### Search for a specific density among crystals of two elements

The aim was to find, among 9 crystals of two elements, a crystal whose density is 5.97 g/cm³ to within 0.30 g/cm³. Each candidate was calculated separately using r2SCAN in VASP 6.6.1.

The mean atomic mass of each candidate is already known and is listed below.

```
candidate         mean atomic mass (u)
ScAl (CsCl type)                    36
GaSb (R-3m)                         96
SiC (P-6m2)                         20
GaN (wurtzite)                      42
CoPd (Pmma)                         83
PbO2 (P4_2/mnm)                     80
AlIr (R-3m)                        110
CoNi3 (P6_3/mmc)                    59
TiAu (CsCl type)                   122
```

The choice of the next candidate is guided by earlier results for crystals of two elements, in which a higher mean atomic mass mostly coincided with a higher density. Starting with AlIr, the result is 12.94 g/cm³. The value is too high. Moving to a lower mean atomic mass, the next candidate was GaN, with 42 u, and it gave 6.08 g/cm³. With this result, the crystal sought has been found, after two runs.